Which of 11 crystals that contain phosphorus has an effective hole mass of 0.714 mₑ, within 0.020 mₑ? I calculated the effective hole mass with WC in Quantum ESPRESSO 7.5, one candidate at a time. The crystal structures come from an earlier relaxation with PBEsol.

I start from the band gaps obtained in earlier calculations, which the table below gives for each candidate.

| candidate | structure | band gap (eV) |
|---|---|---|
| AlGa2As2P | I-4m2 | 1.21 |
| B12SbP | R3m | 2.55 |
| B3P2N | P3m1 | 0.68 |
| Al3As2P | Cc | 1.33 |
| InP | zinc blende | 0.52 |
| K4HgAsP | R3m | 0.86 |
| Al3Ga2InAs3P3 | P1 | 0.99 |
| B6P | R-3m | 2.40 |
| GaIn2P3 | P3m1 | 0.47 |
| GaInP2 | P-4m2 | 0.86 |
| GaP | zinc blende | 1.43 |

Among crystals that contain phosphorus, earlier results show that those with a larger band gap mostly have a larger effective hole mass. I used this to guide the choice. My first calculation was for InP. The result is 0.105 mₑ. Since the result is too low, the next candidate has a larger band gap. I chose Al3As2P (1.33 eV), which gives 0.267 mₑ. Too low, so I looked for a larger band gap and took GaP (1.43 eV). The result is 0.202 mₑ. The rule of thumb failed for GaP, whose result moved away from the target. The band gap is not the only factor, so I went on with the search. Since the result is too low, the next candidate has a larger band gap. I chose B6P (2.40 eV), which gives 0.717 mₑ. This crystal meets the target of 0.714 mₑ, and I ended the search here.